Using VASP with PBEsol, we change the pressure for SiO2 (P3_221) until its lattice parameter a lies within 0.0200 Å of 4.7679 Å. No setting other than 0, 4, 8 and 16 GPa can be run.

A first calculation at 16 GPa yields 4.4695 Å.

The value so far is too low. Since pressure usually shortens the lattice parameters, the next setting is 8 GPa, which gives 4.6545 Å.

From a straight line through the last two points, the target lies at about 3.1 GPa. At 4 GPa, the nearest available setting, the run gives 4.7799 Å.

That meets the target 4.7679 Å within the tolerance. Search complete after three runs.

Below are the runs described above, in order of execution.

| pressure (GPa) | a (Å) |
|---|---|
| 16 | 4.4695 |
| 8 | 4.6545 |
| 4 | 4.7799 |